For InAs (zinc blende), the mean nearest-neighbour distance should reach 2.6203 Å, within 0.0007 Å. The biaxial strain in the (001) plane needed is found with GFN1-xTB in tblite 0.8.0. The choice is limited to -3, -2, -1 and 0 %, since runs are possible only there.

The search starts at 0 %, which gives 2.6347 Å.

The value so far is too high. Since stretching a crystal usually moves its atoms apart, the next setting is −2 %, which gives 2.6252 Å.

By a straight line through the last two points the target lies at about −3.0 %. The run at −3 %, nearest to it, gives 2.6203 Å.

That lies close enough to the target of 2.6203 Å, and the search stops here.